Setting the minimum direct gap of ZrO2 (fluorite) by pressure

The aim is to find the pressure at which ZrO2 (fluorite) has a minimum direct gap of 3.69 eV to within 0.01 eV, using PBEsol in SIESTA. The settings open to us are limited to 0, 3, 6 and 9 GPa.

At 9 GPa the result is 3.81 eV. Starting from an extreme setting gave a value above the target. That leaves only the settings on one side, and 6 GPa comes next, at 3.77 eV. Linearly, the target should lie near 0.0 GPa. The closest setting available is 0 GPa, and it gives 3.70 eV. That falls within the tolerance, which ends the search after three runs.